### Selecting from crystals of three elements on the basis of density

Here 13 crystals of three elements are searched for a density of 1.981 g/cm³, within 0.200 g/cm³, with one candidate at a time calculated by PBE in the unnamed code.

The following table gives the known mean atomic mass of each candidate.

```
candidate	structure	mean atomic mass (u)
NbCrCl	P4/mmm	60
ScSi2O3	I4/mmm	25
Al3BP4	I-42m	27
Ti3AlB3	P-3m1	29
MgRuO	P4/mmm	47
Cd2Cu2O	P-3m1	74
Sr4HfO	P6/mmm	91
GaB3As4	P-43m	50
BeCd3Te4	Pmn2_1	107
AlSi2B4	P6/mmm	18
Nb3MoTe8	P-6m2	116
MgCd2Se3	P6/mmm	81
Ta3Bi2I3	P-3m1	168
```

The choice is guided by earlier results for crystals of three elements: in these, a higher mean atomic mass mostly comes with a higher density.

The first candidate is ScSi2O3, and its density comes out as 3.416 g/cm³.

With the result above the target, AlSi2B4 is chosen for its lower mean atomic mass of 18 u. It gives 1.865 g/cm³.

The crystal thus meets the target within the tolerance, and the search ended.